The task was to determine the biaxial strain in the (001) plane that brings the volume per atom of CaCu2O2 (I4_1/amd) to 13.51 Å³ within 0.04 Å³. I used PBE in Quantum ESPRESSO 7.5 for this. As it stands, we can compute results at -2, -1, 0, +1 and +2 % and at no other settings.

The starting point was +1 %, where the result was 13.72 Å³. It is known that stretching a crystal usually gives it more volume. As the value was too high, the next run used −1 %, and the result was 13.36 Å³.

A linear estimate based on the last two runs gives about −0.2 %, so I took the nearest available setting, 0 %. It gave 13.54 Å³. With this result the target is met within the tolerance, after three runs.